**Finding the pressure that gives LiZnAs (half-Heusler) the lattice parameter a I want**

The aim is to locate the pressure for which the lattice parameter a of LiZnAs (half-Heusler) comes to 5.69 Å within 0.01 Å, using PBEsol+D3(BJ) in SIESTA. The choice is restricted to 0, 1.5, 3, 4.5 and 6 GPa, since those are the only settings at which runs can be made.

Starting at 0 GPa, the calculation yields 5.80 Å. The value so far is too high, and since pressure usually shortens the lattice parameters, the next setting to try is 3 GPa, which gives 5.73 Å.

A straight line through the last two runs reaches the target at about 4.7 GPa. The nearest available setting is 4.5 GPa, which gives 5.70 Å. That is within the tolerance of the target, so the search stops here.